The question is which biaxial strain in the (11-20) plane gives SiO2 (P3_221) a volume per atom of 12.50 Å³, to within 0.03 Å³. I answered it with PET-MAD-S 1.6 calculations in UPET 0.3.1. Runs are only available at -1.5, -0.75, 0, +0.75 and +1.5 %.

I started at 0 % and got 12.66 Å³.

The value is too high, and since stretching a crystal usually gives it more volume, the next run uses -0.75 %. It gives 12.50 Å³.

Close enough to 12.50 Å³, so that ends the search after two runs.